Calculations with LDA, performed in VASP, are used to determine the thickness of a film with (110) faces at which AlIr (CsCl type) attains a surface energy of 2.31 J/m², within 0.02 J/m². Runs are restricted to the settings 4.2, 6.3, 8.4 and 10.5 Å.

At 4.2 Å, the first run yields 2.51 J/m².

At the limit of the range the value obtained was higher than required. The search therefore moves inward to 6.3 Å, for which the calculation gives 2.32 J/m². As this is within the tolerance of the target value, no further runs were made. The search required two runs.